The task: find the biaxial strain in the (111) plane at which Mg4TeSe3 (Pm-3m) has a mean nearest-neighbour distance of 2.7899 Å, to within 0.0030 Å. Each run is an r2SCAN calculation in the unnamed code. The choice is limited to -2, -1, 0, +1 and +2 %, the only settings at which runs can be made.

The first run, at 0 %, gives 2.8038 Å.

So far the result is too high. We know that stretching a crystal usually moves its atoms apart, so we move to -1 % and get 2.7903 Å. That is close enough to the target of 2.7899 Å, and we are done after two runs.